### The lattice parameter a of AlCuO2 (P6_3/mmc) as a function of pressure

The question addressed here is at which pressure the lattice parameter a of AlCuO2 (P6_3/mmc) equals 2.8360 Å to within 0.0040 Å. Calculations with rigid-ion Morse in LAMMPS are used to answer it. The available runs are restricted to the settings 0, 4, 8 and 12 GPa.

The search starts at 8 GPa, where the result is 2.7849 Å. As the current value is too low and pressure usually shortens the lattice parameters, the search moves to 0 GPa. The result there is 2.8343 Å. The value is within the tolerance of the target, so the search stops here, after two runs in total.